**Cu3AsS4 (I-42m): solving for the share of Cu replaced by Ag at a wanted lattice parameter a**

Question: at what share of Cu replaced by Ag does the lattice parameter a of Cu3AsS4 (I-42m) reach 7.61 Å, within 0.03 Å? I answered this with PET-MAD-S 1.6 calculations in UPET. Only 0, 33.3, 66.7, 83.3 and 100 % can be run, and nothing in between.

First run, at 100 %: 8.14 Å. Result of the first run is too high, and it was taken at the outermost setting. The search therefore continues on the only side left, with 66.7 %, giving 8.10 Å. That step went the right way but not far enough, so next is 0 %: 7.46 Å. The target is bracketed by 0 % and 66.7 %. At 33.3 %, between the two, the result is 7.61 Å. That is within the tolerance of the target, so the search stops here after four runs.